In this search, the setting that changes is the strain along [0001] under uniaxial stress, and the goal is a minimum direct gap of 4.40 eV for ScAlN2 (P3m1), within 0.01 eV. All runs use HSE06 in VASP. Before these calculations, each structure was relaxed with another method, r2SCAN. The calculations can only be carried out at a fixed set of settings, namely -0.75, 0, +0.75 and +1.5 %.

We begin at −0.75 %, which gives 4.58 eV. The first run already used a setting at one end of the available range, and its result came out too high. That leaves only settings on one side to try, so the next run uses 0 %. It gives 4.52 eV. A straight line through the last two runs reaches the target at about +1.50 %. The nearest available setting is +1.5 %, which gives 4.40 eV. This is close enough to the target of 4.40 eV, so the search stops after three runs.